## Matching a target band gap among crystals that contain germanium

To find which of 11 crystals that contain germanium came to a band gap of 1.0 eV, within 0.2 eV, candidates were calculated singly in GPAW with HSE06@PBE. Before these calculations, all structures had been relaxed with PBEsol. The following table gives the known mean atomic mass of each candidate.

| candidate | structure | mean atomic mass (u) |
|---|---|---|
| BaGeO3 | R-3m | 51.6 |
| NaInGeF6 | F-43m | 36.0 |
| Si2GeSnO8 | P3 | 31.3 |
| MgGeO3 | Cmcm | 29.0 |
| HfSi2GeSn2N8 | Cm | 46.9 |
| Si3Ge6Sn | Cm | 63.9 |
| CsRbGe2Cl6 | P4/mmm | 57.6 |
| Y2GeO5 | C2/c | 41.3 |
| Si2GeSn | P2_1/m | 61.9 |
| Si9Ge | Cm | 32.5 |
| GeSnO4 | I4_1/a | 42.6 |

The search was guided by a trend seen earlier for crystals that contain germanium: where the mean atomic mass was higher, the band gap was mostly smaller. First, Y2GeO5 was taken, giving a band gap of 5.9 eV. The value lay above the target, so Si3Ge6Sn, with a higher mean atomic mass (63.9 u), followed. It gave 0.7 eV. Drawing a straight line through the previous two results pointed to a mean atomic mass of about 62.6 u. Among those left, Si2GeSn (61.9 u) was closest. Its result was 0.7 eV. The result was too low, so a crystal with a lower mean atomic mass was taken next: CsRbGe2Cl6, whose mean atomic mass is 57.6 u. It gave 1.2 eV. This crystal matched the target of 1.0 eV, and the search was ended after four runs.